Which of 8 crystals of space group Pm has a band gap of 2.065 eV, within 0.100 eV? We calculate the band gap one candidate at a time with r2SCAN in VASP. The underlying crystal structures were obtained by relaxation with LDA.

For guidance, the mean atomic mass of each candidate is listed:

```
candidate       mean atomic mass (u)
BaCaHf2O6                         63
Ti5Nb3                            65
Na2H2SeO                          24
Zn8Cd2Te3Se4S3                    77
Zr5Nb3                            92
TaSbO5                            55
Hf5Nb3                           146
In2Cu3Ag3                         93
```

Among crystals of space group Pm, a higher mean atomic mass has mostly gone with a smaller band gap in earlier results, and this guides the search. For Zr5Nb3, the first candidate, the band gap is 0.000 eV. The result falls short of the target. Next is TaSbO5, with a lower mean atomic mass of 55 u, which yields 2.092 eV. With this result, the crystal matching 2.065 eV is found.